We seek the thickness of a film with (10-10) faces at which Ru (hcp) has a mean nearest-neighbour distance of 2.612 Å, to within 0.002 Å, and we use PBEsol in Quantum ESPRESSO to find it. Our calculations admit no settings other than 4.7, 9.3, 14 and 18.6 Å.

We start the search at 18.6 Å, which gives 2.616 Å.

An extreme setting starts the search, and its result exceeds the target. This leaves candidates on one side only. Among them, 9.3 Å comes next and gives 2.592 Å.

Since the target falls between the values at 9.3 Å and 18.6 Å, the next run goes to 14 Å, which lies between them. We obtain 2.611 Å.

Here the result reaches the target of 2.612 Å within the tolerance, and the search ends.